**Finding the strain along the line at right angles to a shortest lattice vector under uniaxial stress that gives CuO (single layer) a chosen work function**

For CuO (single layer), the question is which strain along the line at right angles to a shortest lattice vector under uniaxial stress gives a work function of 5.057 eV within 0.008 eV. It is answered with PBEsol calculations, run in GPAW 26.7.0. Only the settings -1.2, 0, +1.2 and +2.4 % are available for runs.

At 0 %, the first run yields 5.004 eV. This lies below the target. To see which way the value moves, a second run is made at +2.4 %, which gives 5.080 eV.

A straight line through the last two runs reaches the target at about +1.7 %. The nearest available setting is +1.2 %, which gives 5.042 eV. The search ends without a match. The target, 5.057 eV, lies between the results of the neighbouring settings +1.2 % and +2.4 %, and both miss it by more than the tolerance. The nearest is +1.2 % at 5.042 eV, and linear interpolation places the target near +1.7 %.